The aim is to find the share of Si replaced by Sn that gives SiGe (wurtzite) a density of 5.12 g/cm³, to within 0.06 g/cm³. Runs with PBE in the unnamed plane-wave code settle the question. Runs are available only at the following settings: 0, 33.3, 66.7, 83.3 and 100 %.

The first run, at 100 %, gives 5.30 g/cm³. Since the first value, taken at one end of the available settings, was too high, the remaining candidates all lie on a single side. Next comes 66.7 %, and it gives 4.97 g/cm³. A straight line through the last two runs reaches the target at about 82 %. The nearest available setting is 83.3 %, which gives 5.15 g/cm³. At 83.3 % the value is 5.15 g/cm³, which meets the target of 5.12 g/cm³. This took three runs in all.